## Matching a required ionisation energy within single layers

This entry records a search among 8 single layers for one with an ionisation energy of 7.210 eV, within 0.060 eV. Candidates are calculated one after another with PBE, using PySCF 2.15.1. The geometries come from an earlier relaxation with rev-vdW-DF2.

Previously calculated values of the band gap are as follows for each candidate.

```
candidate  band gap (eV)
PbBr2               2.79
WSe2                1.65
BN                  4.65
SnSb2Te4            0.63
WTe2                1.11
SnSe                0.92
GeSe                1.14
GeS                 1.68
```

Candidates are picked using a trend seen in earlier results for single layers, where a larger band gap mostly goes with a higher ionisation energy.

Starting with WTe2, the result is 4.673 eV. As the result is too low, the search moves to a larger band gap, choosing PbBr2 (2.79 eV). This gives 7.192 eV. That matches the target of 7.210 eV, and the search stops after two runs.